Finding a target work function among films that contain germanium

We search 8 films that contain germanium for a work function of 4.867 eV, within 0.020 eV, calculating one candidate at a time with PBEsol in Quantum ESPRESSO.

The table lists the mean nearest-neighbour distance of every candidate, taken from earlier calculations.

| candidate | crystal structure | film | mean nearest-neighbour distance (Å) |
|---|---|---|---|
| Co2GeSeS2(001) | P2_1 | 5.5 Å | 2.1887 |
| CoNiSiGe(010) | Pmn2_1 | 5.3 Å | 2.3165 |
| Pd2SiGe(010) | Pmc2_1 | 12.3 Å | 2.4370 |
| NiPd2RuGe2(001) | P-4m2 | 19.2 Å | 2.4535 |
| IrGe(010) | Pnma | 5.3 Å | 2.4238 |
| PdPtSiGe(010) | P2_1/m | 7.2 Å | 2.3941 |
| Mn3Ge(111) | Cu3Au type | 6.2 Å | 2.4732 |
| HfTiGe2(010) | Amm2 | 7.6 Å | 2.6637 |

Earlier results on films that contain germanium point to a trend: where the mean nearest-neighbour distance is larger, the work function is mostly smaller. This trend guides the choice. The first candidate is HfTiGe2(010). It gives 3.915 eV. The value is too low. Next comes CoNiSiGe(010), whose mean nearest-neighbour distance of 2.3165 Å is smaller, and it gives 4.807 eV. That is too low, so we turn to a crystal with a smaller mean nearest-neighbour distance: Co2GeSeS2(001), with 2.1887 Å. It gives 4.879 eV. We find our crystal in Co2GeSeS2(001), with 4.879 eV, after three runs.